Screening crystals of space group P-3m1 that contain carbon for a target density

Among 10 crystals of space group P-3m1 that contain carbon, one with a density of 12.09 g/cm³, within 0.30 g/cm³, is sought. Calculations use PET-OMat-S in UPET 0.3.1, one candidate per run.

The table gives the known mean atomic mass of every candidate.

| candidate | mean atomic mass (u) |
|---|---|
| Ti5VC4 | 34 |
| Nb3CS2 | 59 |
| TaNb2C3 | 67 |
| Ti2CN | 30 |
| Ti3Al2W3C4 | 66 |
| Cs2PtC2 | 97 |
| HfTa5C6 | 96 |
| Ta2CrC3 | 75 |
| Zr5VC4 | 56 |
| Hf5VC4 | 99 |

Earlier results for crystals of space group P-3m1 that contain carbon mostly pair a higher mean atomic mass with a higher density. The next candidate is chosen on that basis.

First run: Ti3Al2W3C4, giving 8.85 g/cm³. HfTa5C6 follows, chosen for its higher mean atomic mass of 96 u. Result: 14.01 g/cm³. To bring the value down, Ta2CrC3 (mean atomic mass 75 u, so lower) is tried: 11.94 g/cm³. With this result inside the tolerance, this crystal is the answer. The search ends.